The question is which thickness of a film with (110) faces brings the ionisation energy of In2PN (Pmc2_1) to 5.26 eV, within 0.01 eV. Calculations with PBEsol in the unnamed code answer it. The available settings are limited to 6.6, 10, 13.3 and 16.6 Å.

The search begins at 13.3 Å, with a result of 5.23 eV.

The value is too low, and one run does not show the direction. A second run at 16.6 Å gives 5.20 eV.

The last change took the value away from the target. At 6.6 Å, on the other side, the result is 5.33 eV.

Between 6.6 Å and 13.3 Å lies the target. At 10 Å the value is 5.26 eV.

This is within tolerance. The search ends.

The following table lists each of the runs above in the order in which they were carried out.

\begin{tabular}{lr}
\hline
thickness (Å) & ionisation energy (eV) \\
\hline
13.3 & 5.23 \\
16.6 & 5.20 \\
6.6 & 5.33 \\
10 & 5.26 \\
\hline
\end{tabular}